At which biaxial strain in the (001) plane does the volume per atom of ReMo3Se4S4 (Pm) come to 18.904 Å³, within 0.070 Å³? We answer this with r2SCAN+D3(BJ) calculations in VASP. Runs are available at -2.4, -1.2, 0, +1.2 and +2.4 % and at no other setting.

A first calculation at 0 % gives 19.110 Å³. With the value too high, the study turns to the side that the physics favours, because stretching a crystal usually gives it more volume. It runs -2.4 % and obtains 18.442 Å³. The last two runs define a straight line that hits the target at about -0.7 %. We calculate at the nearest available setting, -1.2 %, which gives 18.776 Å³. Settings -1.2 % and 0 % are neighbours, and their results enclose the target of 18.904 Å³. Neither result lies within the tolerance, so the search stops without a match. The nearest result belongs to -1.2 % (18.776 Å³), and a straight line between the two reaches 18.904 Å³ at roughly -0.7 %.